## Search over pressure for a target maximum atomic spin moment in VMoSe2S2 (P-6m2)

Calculations with PBE in GPAW serve to locate the pressure at which VMoSe2S2 (P-6m2) reaches a maximum atomic spin moment of 0.68 μB, within 0.01 μB. All calculations start from structures previously relaxed with PBE+D3(BJ). Only the settings 0, 1.5, 3 and 4.5 GPa were available for the runs.

With the setting at 0 GPa, the first result is 0.77 μB.
With the first setting already at the limit of the range and its result too high, every remaining candidate lies on one side. Next in line is 3 GPa, with a result of 0.71 μB.
According to a straight line through the two latest runs, the target should be met near 4.5 GPa. The nearest setting, 4.5 GPa, gives 0.68 μB.
That result lies close enough to 0.68 μB, so no further run is needed.